Finding the isotropic strain that gives Au (fcc) the wanted volume per atom

This section looks for the isotropic strain that brings the volume per atom of Au (fcc) to 15.80 Å³ within 0.10 Å³. Each run is a PBEsol calculation in the unnamed code. The settings we are able to run are -3, -2.5, -1.5, -1, -0.5, 0, +0.5, +1, +1.5, +2, +2.5 and +3 %, and no others.

Our starting point is +2 %, with a result of 18.06 Å³. The result so far is too high. Since a stretched lattice has more volume per atom, the next run uses +1 %, which gives 17.53 Å³. From the last two runs, a linear estimate puts the target at roughly -2.26 %. We run at -2.5 %, as close as we can get, and obtain 15.77 Å³. The result lies within the tolerance, which completes the search.